**A target density of states near the Fermi level among crystals that contain tungsten**

The aim is to find, among 11 crystals that contain tungsten, one with a density of states near the Fermi level of 0.427 states/eV per atom, within 0.020 states/eV per atom. Candidates are calculated one by one with optB88-vdW in CP2K. Structures had been relaxed with PBEsol before these calculations.

Each candidate's mean atomic mass, known beforehand, is given below.

<table>
<tr><th>candidate</th><th>mean atomic mass (u)</th></tr>
<tr><td>WSiC2 (R3m)</td><td>59.0</td></tr>
<tr><td>AlW3 (R-3m)</td><td>144.6</td></tr>
<tr><td>HfW2 (cubic Laves)</td><td>182.1</td></tr>
<tr><td>W3MoC4 (Imm2)</td><td>86.9</td></tr>
<tr><td>Ta2VWC2 (P3m1)</td><td>103.5</td></tr>
<tr><td>WMo (Ama2)</td><td>139.9</td></tr>
<tr><td>ZrWC2 (P-6m2)</td><td>74.8</td></tr>
<tr><td>ReW3 (Pm-3n)</td><td>184.4</td></tr>
<tr><td>W2Mo (CdI2 type)</td><td>154.5</td></tr>
<tr><td>Ta2W3Mo (Cmm2)</td><td>168.2</td></tr>
<tr><td>TaWCN (Pmm2)</td><td>97.7</td></tr>
</table>

In earlier results for crystals that contain tungsten, mean atomic mass and density of states near the Fermi level mostly rise together. A candidate with a higher mean atomic mass is therefore expected to have a higher density of states near the Fermi level.

1. First: WMo. Result: 0.505 states/eV per atom.
2. The result exceeds the target, so a crystal with a lower mean atomic mass follows. Ta2VWC2, with 103.5 u, gives 0.410 states/eV per atom.

The result lies within the tolerance, so this is the crystal being sought.